## A crystal with the wanted band gap among crystals that contain scandium

Which of these 9 crystals that contain scandium has a band gap of 1.776 eV, within 0.090 eV? The band gap is calculated with PBEsol in VASP, one candidate at a time.

Earlier calculations have already provided the mean nearest-neighbour distance for all candidates. They are:

\begin{tabular}{lrr}
\hline
candidate & structure & mean nearest-neighbour distance (Å) \\
\hline
KScCo2O6 & P4/mmm & 1.97 \\
Sc4AlGa2BN8 & P1 & 1.87 \\
ScAl4GaIn2O12 & P1 & 1.83 \\
ScAl2GaO6 & I-42m & 1.90 \\
ScZr2B6 & R-3m & 2.05 \\
Y2Sc2GaN5 & C2/m & 2.18 \\
ScHfSn & P4/nmm & 2.97 \\
LiScTe2 & R-3m & 2.92 \\
ScSn2 & cubic Laves & 3.16 \\
\hline
\end{tabular}

Among crystals that contain scandium, a larger mean nearest-neighbour distance has mostly gone with a smaller band gap in earlier results, and the search uses that as a guide.

First up is ScAl4GaIn2O12. Its band gap comes out at 3.088 eV. That is too high, so next comes a crystal with a larger mean nearest-neighbour distance: ScZr2B6, at 2.05 Å. It gives 0.000 eV. A linear estimate from the last two results points to a mean nearest-neighbour distance of about 1.92 Å. The closest remaining candidate is ScAl2GaO6, at 1.90 Å, and it gives 2.184 eV. Drawing a straight line through the last two points, the target should sit near a mean nearest-neighbour distance of 1.93 Å. KScCo2O6 is nearest among those left, with 1.97 Å, and comes out at 0.000 eV. We stopped here without finding a suitable crystal. Judging by the data collected and the rule that guided the choices, a mean nearest-neighbour distance from 1.90 Å to 1.97 Å is what's needed. None of the candidates not yet computed sits in that window. The best we got was 2.184 eV, for ScAl2GaO6.